Question for this entry: at which biaxial strain in the (0001) plane does the density of Mn2CoNiGe2 (P-6m2) come to 8.456 g/cm³ (within 0.008 g/cm³)? I answer it with PET-OMat-S runs in UPET. My runs have to be done at one of -1.5, -1, -0.5 and 0 %.

Starting at 0 %, I get 8.307 g/cm³. The current value is too low, and stretching a crystal usually lowers its density. That points me to -0.5 %, which came out at 8.361 g/cm³. Drawing a straight line through the last two points puts the target near -1.38 %. At -1.5 %, the nearest available, the result is 8.460 g/cm³. That matches 8.456 g/cm³ within tolerance. Done.